### Which of the crystals that contain gallium has the required effective electron mass

Which of 10 crystals that contain gallium has an effective electron mass of 0.219 mₑ, within 0.010 mₑ? We calculated the effective electron mass for one candidate at a time with LDA in CP2K. The crystal structures had been relaxed beforehand with PBEsol. From earlier calculations, the candidates have the following band gaps:

```
candidate   structure  band gap (eV)
AlGaO3            R3c            3.8
GaAlSb2        Pmc2_1            0.4
ZnGa4CdO8       F-43m            1.9
Y2GaBN4          P3m1            0.7
Y5Ga2N7           R3m            0.9
AlGa3In4N8        P-4            0.6
Al2GaInP4          Cm            1.4
Al5Ga2N7          R3m            2.9
Y2GaInO6        P-6m2            2.3
Sc3GaInN5        I4mm            0.3
```

Earlier results for crystals that contain gallium suggest that the effective electron mass is mostly larger where the band gap is larger, and the search uses this as a guide.

1. The search starts with AlGa3In4N8, giving 0.086 mₑ.
2. Too low. A larger band gap should help, so ZnGa4CdO8 (1.9 eV) comes next, giving 0.214 mₑ.

So this is the one, and the search is complete after two runs.